My aim in this section is to find the strain along [001] under uniaxial stress at which NbVO4 (Cmmm) attains a mean nearest-neighbour distance of 1.9793 Å, to within 0.0004 Å. The calculations were done with PBEsol, using VASP 6.6.1. Calculations are available only at the following settings: 0, +0.75, +1.5 and +2.25 %.

I started the search at 0 %, where the value comes out as 1.9715 Å.

It is known that stretching a crystal usually moves its atoms apart. With the current value too low, this points me towards +1.5 %, where the result is 1.9772 Å.

From the last two runs, a linear estimate puts the target at roughly +2.05 %. At +2.25 %, the nearest available setting, the result is 1.9795 Å.

With this result inside the tolerance, no further runs are needed. The search took three runs.